The search covers 12 crystals that contain selenium. The goal is an onset of strong absorption within 0.090 eV of 2.285 eV, computed with HSE06 in VASP 6.6.1 for one candidate after another.

From earlier calculations, the candidates have the following band gaps:

```
candidate,structure,band gap (eV)
Mg3ZnSe2S2,Cmm2,3.453
Al2TeSeS,Cc,3.452
AlGaCu2Se4,I-4,1.809
MgCuAgSiSe4,I-4,1.876
Mg3ZnSe2S2,Pm,3.351
ZnCuAgSiSe4,I-4,1.468
Ga2TeSeS,Cc,2.804
MgSn2SeS2,I4/mmm,0.839
Mg4Se3O,Pm-3m,2.491
Mg3ZnSe4,P-43m,3.198
CuBSeS,I2_12_12_1,2.585
Al3GaTe2Se2S2,P1,2.778
```

Among crystals that contain selenium, a larger band gap has mostly gone with a higher onset of strong absorption in earlier results, and the search uses this.

1. The first candidate is CuBSeS, with an onset of strong absorption of 3.901 eV.
2. The last result is above the target, so MgSn2SeS2 follows, whose band gap of 0.839 eV is smaller. It yields 1.621 eV.
3. The last two results, joined by a straight line, point to a band gap of roughly 1.347 eV. Among those left, ZnCuAgSiSe4 is closest at 1.468 eV, and its result is 2.990 eV.

No untried candidate has a band gap between 0.839 eV and 1.468 eV, which is where the results and the search rule place the wanted crystal. The search therefore stops here. Of all results, the one for MgSn2SeS2 came closest, with 1.621 eV.